The question is which of 10 crystals that contain sulfur reaches a Debye temperature of 309.36 K, within 10.00 K. I compute the candidates one by one with MACE-MPA-0+D3(BJ) in MACE 0.3.16.

From earlier calculations, I already have the volume per atom for every candidate:

| candidate | volume per atom (Å³) |
|---|---|
| Zn5HgS6 (Pm) | 20.5 |
| Cd3S3O10 (P2_1) | 13.7 |
| CuSiSbS (R3m) | 21.3 |
| NaLiS2 (P3m1) | 18.5 |
| BaCSIN (P2_1/m) | 27.1 |
| CuSiBiS (R3m) | 22.5 |
| Li4Nb4SO7 (Cm) | 10.5 |
| Ge2SnS4O2 (P1) | 21.2 |
| Cd3Hg3Se5S (P3m1) | 28.7 |
| Mg2SO4 (P2/c) | 14.6 |

Earlier results for crystals that contain sulfur show that those with a larger volume per atom mostly have a lower Debye temperature. I used this to choose among the candidates.

My first calculation is for Zn5HgS6 and gives 283.79 K. Too low, so next comes NaLiS2 with a smaller volume per atom of 18.5 Å³, giving 313.61 K. With this result, the search is complete. This is the crystal I was after.